## Finding a crystal with a given elastic constant C44 among crystals of space group R3c that contain oxygen

Question: which of 10 crystals of space group R3c that contain oxygen has an elastic constant C44 of 64.69 GPa, within 2.00 GPa? The elastic constant C44 is calculated for one candidate at a time with PET-OMAD-S in UPET 0.3.1.

Known mean nearest-neighbour distance per candidate, taken from previous calculations:

| candidate | mean nearest-neighbour distance (Å) |
|---|---|
| AlGaO3 | 1.8856 |
| LiTaO3 | 1.9439 |
| AlInO3 | 1.9337 |
| ScGaO3 | 1.9601 |
| LiOsO3 | 1.9292 |
| NaNbO3 | 1.9978 |
| ScAlO3 | 1.9130 |
| AlBiO3 | 1.9728 |
| NiBiO3 | 2.0145 |
| GaInO3 | 1.9791 |

Among crystals of space group R3c that contain oxygen, those with a larger mean nearest-neighbour distance have mostly had a lower elastic constant C44 in earlier results. The choice follows this trend.

The first candidate, LiTaO3, gives 96.69 GPa.

A larger mean nearest-neighbour distance should lower the result. Candidate NaNbO3 (1.9978 Å) gives 41.27 GPa.

A straight line through the last two results puts the target at a mean nearest-neighbour distance of about 1.9750 Å. Nearest among those left: AlBiO3 (1.9728 Å), giving 64.37 GPa.

This crystal meets the target within tolerance, found after three runs. End of search.